Search for a target ionisation energy among films with (110) faces that contain selenium

I look among 13 films with (110) faces that contain selenium for one with an ionisation energy of 5.66 eV, to within 0.07 eV. Each candidate is calculated in turn with PBEsol in GPAW 26.7.0.

Earlier calculations give the following mean nearest-neighbour distance for the candidates:

| candidate | crystal structure | film | mean nearest-neighbour distance (Å) |
|---|---|---|---|
| ScCuSe2(110) | I-42d | 8.0 Å | 2.40 |
| MgSe(110) | zinc blende | 10.5 Å | 2.53 |
| Cd2SeS(110) | – | 9 Å, S at the surface | 2.51 |
| InAgSe2(110) | I-42d | 6.4 Å | 2.55 |
| CdSe(110) | zinc blende | 8.6 Å | 2.58 |
| CsKSe(110) | half-Heusler | 14.2 Å | 3.37 |
| GeSnTeSe(110) | P4mm | 11.8 Å | 2.67 |
| GeSe2(110) | I-42d | 12.2 Å | 2.33 |
| Sn2SeS3(110) | Imm2 | 15.7 Å | 2.56 |
| HfTiSe4(110) | I4_1/amd | 9.3 Å | 2.43 |
| GeSnSeS(110) | Pmc2_1 | 8.8 Å | 2.49 |
| Cd2TeSe(110) | – | 9 Å, Te at the surface | 2.63 |
| CaSe(110) | rock salt | 10.4 Å | 2.87 |

In earlier results for films with (110) faces that contain selenium, mean nearest-neighbour distances and ionisation energies mostly move in opposite directions, a larger mean nearest-neighbour distance with a lower ionisation energy. That guides which candidate I try. Run 1 is HfTiSe4(110), giving 5.96 eV. Since the value is too high, I pick MgSe(110), whose mean nearest-neighbour distance is larger at 2.53 Å. Result: 6.21 eV. MgSe(110) does not follow the guide: its result is further off. So mean nearest-neighbour distance is not the only thing that matters, and I continue. Since the value is too high, I pick GeSnTeSe(110), whose mean nearest-neighbour distance is larger at 2.67 Å. Result: 4.37 eV. Drawing a straight line through the last two points, I expect the target near a mean nearest-neighbour distance of 2.57 Å. I take Sn2SeS3(110) (2.56 Å) and get 5.87 eV. A straight line through the last two results puts the target at a mean nearest-neighbour distance of about 2.58 Å. Of the candidates left, CdSe(110) is nearest (2.58 Å), and it gives 5.70 eV. That is the one. I stop here.